We look among 13 films that contain silicon for one with a density of states near the Fermi level of 0.704 states/eV per atom, within 0.020 states/eV per atom. The density of states near the Fermi level is calculated for one candidate at a time, with PBEsol in the unnamed code.

For each candidate, the mean nearest-neighbour distance is known from earlier calculations. The values are as follows.

```
candidate          crystal structure                     film  mean nearest-neighbour distance (Å)
AlFe4Si2(001)                      –  10 Å, Si at the surface                               2.4124
TiVSi4(010)                     Amm2                    5.2 Å                               2.4648
MnCo2Si(110)                 Heusler                    5.9 Å                               2.3497
Si2C(001)                      Fd-3m                   10.1 Å                               2.0012
Hf2TaSi2(100)                      –  14 Å, Hf at the surface                               2.5636
Si3Ge2SnC2(11-20)               P3m1                    5.4 Å                               2.0621
ThOs2Si2(100)                 I4/mmm                    6.3 Å                               2.5177
SiC3N4(010)                        –  11 Å, Si at the surface                               1.4504
NiRuSi4(101)                  P4/mmm                    9.5 Å                               2.3294
ThRh2Si2(100)                 I4/mmm                    4.1 Å                               2.4428
Ni3Pd2PtSi3(010)                Amm2                   21.0 Å                               2.3351
Pt2SiGe(100)                       –   7 Å, Ge at the surface                               2.4010
MoSiGe(110)                     I4mm                    6.9 Å                               2.5628
```

For films that contain silicon, mean nearest-neighbour distance and density of states near the Fermi level mostly rise together in earlier results. A larger mean nearest-neighbour distance therefore suggests a higher density of states near the Fermi level.

The search begins with Ni3Pd2PtSi3(010), which gives 0.273 states/eV per atom. Since this is too low, a crystal with a larger mean nearest-neighbour distance is taken next: Hf2TaSi2(100), with a mean nearest-neighbour distance of 2.5636 Å, which gives 0.701 states/eV per atom. The tolerance is met. The search is complete after two runs.